Which of 10 films that contain aluminium has an electron affinity of 2.97 eV, within 0.04 eV? To answer this, we run HSE06@PBE calculations in GPAW 26.7.0, one candidate at a time. We first relax all structures with PBE and then carry out the calculations on them.

The table below lists the band gap for each candidate, taken from earlier calculations.

| candidate | crystal structure | film | band gap (eV) |
|---|---|---|---|
| Al10Ga5Sb6As9(100) | – | 10 Å, Sb at the surface | 0.95 |
| Al5InN6(10-10) | P31m | 4.8 Å | 2.83 |
| AlInP2(11-20) | R3m | 4.0 Å | 2.80 |
| AlN(10-10) | P6_3/mmc | 5.7 Å | 2.90 |
| Al2InAs3(11-20) | P3m1 | 6.2 Å | 1.04 |
| Al2GaInN4(100) | I-4 | 6.9 Å | 1.12 |
| AlGa3InAs5(010) | Cm | 4.1 Å | 2.28 |
| Al2Ga2InAs5(010) | Cm | 8.2 Å | 1.78 |
| Al3As2P(010) | Imm2 | 12.0 Å | 1.75 |
| AlGa5P6(010) | Cm | 17.5 Å | 1.80 |

Earlier results show a trend for films that contain aluminium. When their band gap is larger, their electron affinity is mostly smaller, so I let this guide the choice. The search opens with Al2GaInN4(100), which gives 4.38 eV. This is above the target, so we pick a crystal with a larger band gap next: AlN(10-10), with a band gap of 2.90 eV. It gives 2.94 eV. That is close enough to 2.97 eV, and the search ends with this crystal.